Which of 9 films that contain silicon reaches an ionisation energy of 5.242 eV, within 0.100 eV? We answer by computing candidates in turn with PBE in Quantum ESPRESSO.

The table gives the mean nearest-neighbour distance of the candidates, taken from earlier calculations.

| candidate | crystal structure | film | mean nearest-neighbour distance (Å) |
|---|---|---|---|
| SiGeN2O(010) | Cc | 11.4 Å | 1.697 |
| SnSiO4(100) | Pmn2_1 | 9.0 Å | 1.820 |
| Y2Si2O7(110) | C2/m | 16.3 Å | 1.748 |
| HfSiO4(010) | Cmmm | 13.1 Å | 1.859 |
| HfVSi4(010) | Amm2 | 7.1 Å | 2.481 |
| TiSiO4(110) | I4_1md | 6.6 Å | 1.770 |
| SiGeO4(110) | C222_1 | 15.2 Å | 1.653 |
| In2Si2O7(110) | C2/m | 15.7 Å | 1.733 |
| ZrSiC2(010) | Pmc2_1 | 6.2 Å | 1.968 |

The choice of candidates follows a trend in earlier results for films that contain silicon. There, a larger mean nearest-neighbour distance mostly comes with a lower ionisation energy.

1. The search begins with ZrSiC2(010). Its ionisation energy is 3.744 eV.
2. Since the value is below the target, we try In2Si2O7(110), with a smaller mean nearest-neighbour distance of 1.733 Å. This gives 7.236 eV.
3. A straight line through the last two results puts the target at a mean nearest-neighbour distance of about 1.867 Å. Among the remaining candidates, HfSiO4(010) comes nearest, at 1.859 Å. It gives 7.151 eV.

A total of three runs did not yield the wanted crystal. The search rule, together with these results, points to a mean nearest-neighbour distance between 1.859 Å and 1.968 Å. None of the untried candidates has a mean nearest-neighbour distance within these bounds. The result closest to the target was that of ZrSiC2(010), at 3.744 eV.